The aim was to find the strain along [100] under uniaxial stress for which Zr2HfTiO8 (I-42m) has a minimum direct gap of 4.47 eV, to a tolerance of 0.01 eV. Calculations were carried out with mBJ in VASP. Prior to these calculations, all structures were relaxed with r2SCAN. Runs are available at -3, -1.5, 0, +1.5 and +3 % and at no other settings.

The search started at 0 %, where the value obtained was 4.52 eV.

As this exceeds the target and the direction of change was not yet known, we performed a further calculation at −1.5 %, which yielded 4.54 eV.

The last two results, joined by a straight line, point to about +3.7 %. A calculation at the nearest available setting, +3 %, gave 4.41 eV.

A linear estimate based on the last two runs places the target near +0.9 %. We therefore calculated at +1.5 %, the closest available setting, and obtained 4.47 eV.

With 4.47 eV at +1.5 %, the target was met. In total, four runs were required.

All of the runs discussed so far are collected in the following table, in the sequence in which they were performed.

\begin{tabular}{lr}
\hline
strain (\%) & minimum direct gap (eV) \\
\hline
0 & 4.52 \\
-1.5 & 4.54 \\
3 & 4.41 \\
1.5 & 4.47 \\
\hline
\end{tabular}